Adjusting the strain along [1-100] under uniaxial stress to reach a set band gap in BN (P6_3/mmc)

Using PBE0@PBE in GPAW, we determined the strain along [1-100] under uniaxial stress required for the band gap of BN (P6_3/mmc) to equal 5.50 eV within 0.01 eV. Structural relaxation had been performed separately, using rVV10, before the properties were calculated. Runs are available at -1.5, -0.75, 0, +0.75 and +1.5 % and at no other settings.

An initial calculation at 0 % returned 5.56 eV. The value is too high, and one point alone does not indicate the direction of the trend. A second run at -0.75 % gave 5.58 eV. A linear estimate based on the last two runs places the target near +2.25 %. We therefore calculated at +1.5 %, the closest available setting, and obtained 5.50 eV. With this value inside the tolerance, the search was concluded.

A complete record of these runs, given in the order in which they were performed, appears in the table below.

| strain (%) | band gap (eV) |
|---|---|
| 0 | 5.56 |
| -0.75 | 5.58 |
| 1.5 | 5.50 |